# Identification of a crystal with a given minimum direct gap among films that contain germanium

For 15 films that contain germanium, the minimum direct gap is not yet known. The crystal that reaches 2.074 eV, within 0.060 eV, is located by calculating the candidates successively with PBEsol in the unnamed plane-wave code.

Earlier calculations provide the mean nearest-neighbour distance for every candidate. These values are given in the following table.

```json
[
  {"candidate": "Ge3S2O4(101)", "crystal structure": "–", "film": "7 Å, S at the surface", "mean nearest-neighbour distance (Å)": 1.9476},
  {"candidate": "Sc2GeTe3Se(010)", "crystal structure": "Imm2", "film": "8.7 Å", "mean nearest-neighbour distance (Å)": 2.6917},
  {"candidate": "Ag2GeTeS2(100)", "crystal structure": "Imm2", "film": "8.3 Å", "mean nearest-neighbour distance (Å)": 2.3455},
  {"candidate": "Cu2GeTeS2(100)", "crystal structure": "Imm2", "film": "7.8 Å", "mean nearest-neighbour distance (Å)": 2.2756},
  {"candidate": "TiGeO4(010)", "crystal structure": "Cmmm", "film": "9.6 Å", "mean nearest-neighbour distance (Å)": 1.8794},
  {"candidate": "Cd2Ge2BiAs3(110)", "crystal structure": "–", "film": "8 Å, Bi at the surface", "mean nearest-neighbour distance (Å)": 2.5030},
  {"candidate": "CdGeN2(010)", "crystal structure": "Pna2_1", "film": "3.4 Å", "mean nearest-neighbour distance (Å)": 1.8611},
  {"candidate": "SiGeN2O(001)", "crystal structure": "P2_1", "film": "14.4 Å", "mean nearest-neighbour distance (Å)": 1.6994},
  {"candidate": "GeO2(001)", "crystal structure": "P4_12_12", "film": "18.0 Å", "mean nearest-neighbour distance (Å)": 1.7381},
  {"candidate": "Zn2GeSnAs4(100)", "crystal structure": "I-4", "film": "14.4 Å", "mean nearest-neighbour distance (Å)": 2.4527},
  {"candidate": "Ag2HgGeSe4(100)", "crystal structure": "I-42m", "film": "14.7 Å", "mean nearest-neighbour distance (Å)": 2.4530},
  {"candidate": "Ga2GeTe(110)", "crystal structure": "I-42d", "film": "16.8 Å", "mean nearest-neighbour distance (Å)": 2.5030},
  {"candidate": "GePb2C(11-20)", "crystal structure": "R3m", "film": "4.0 Å", "mean nearest-neighbour distance (Å)": 2.3327},
  {"candidate": "Ge2PbSe3(001)", "crystal structure": "–", "film": "9 Å, Ge at the surface", "mean nearest-neighbour distance (Å)": 2.8003},
  {"candidate": "GeSb2Te2Se2(0001)", "crystal structure": "R-3m", "film": "13.0 Å", "mean nearest-neighbour distance (Å)": 2.8734}
]
```

Earlier results for films that contain germanium show that those with a larger mean nearest-neighbour distance mostly have a smaller minimum direct gap. This guides the choice of candidates. The first candidate is GeSb2Te2Se2(0001), for which the minimum direct gap comes out as 0.588 eV. A smaller mean nearest-neighbour distance is called for, as the last value was too low. For Ge3S2O4(101), with a mean nearest-neighbour distance of 1.9476 Å, the calculation gives 1.097 eV. As the result falls short of the target, the next candidate should have a smaller mean nearest-neighbour distance. GeO2(001), with 1.7381 Å, gives 2.087 eV. The search thus ends with this crystal, whose value matches the target of 2.074 eV within the tolerance.